This search covers 15 crystals of space group P4mm that contain tungsten. We seek a longitudinal speed of sound of 5.445 km/s within 0.100 km/s. Each candidate is calculated in turn with PBEsol in the unnamed plane-wave code. Known values of volume per atom from earlier calculations:

| candidate | volume per atom (Å³) |
|---|---|
| AlRhRuW | 13.826 |
| Ti2TaWN2 | 12.026 |
| TiCuRuW | 14.086 |
| TiAgRuW | 15.560 |
| VWSi3Ge | 13.343 |
| TaNbRu3W | 15.253 |
| TaWMo2N2 | 11.940 |
| TiTaW2 | 16.151 |
| TiWGe2 | 15.253 |
| TaCuW2 | 15.146 |
| Nb2W2CN | 12.521 |
| TaWSi2Ge2 | 14.600 |
| NbWSi3Ge | 14.237 |
| Hf2TaWN2 | 13.995 |
| Zr2TaWN2 | 14.448 |

Earlier results for crystals of space group P4mm that contain tungsten show that a larger volume per atom mostly goes with a lower longitudinal speed of sound. This guides the choice.

For Ti2TaWN2, the first candidate, the longitudinal speed of sound is 5.876 km/s. Since the value is too high, we try Nb2W2CN. Its volume per atom of 12.521 Å³ is larger. The result is 6.555 km/s. The result for Nb2W2CN moved away from the target, against the rule of thumb. So volume per atom is not all that counts. The search goes on. Since the value is too high, we try TiCuRuW. Its volume per atom of 14.086 Å³ is larger. The result is 5.502 km/s. This crystal matches the target of 5.445 km/s. No further candidates are needed.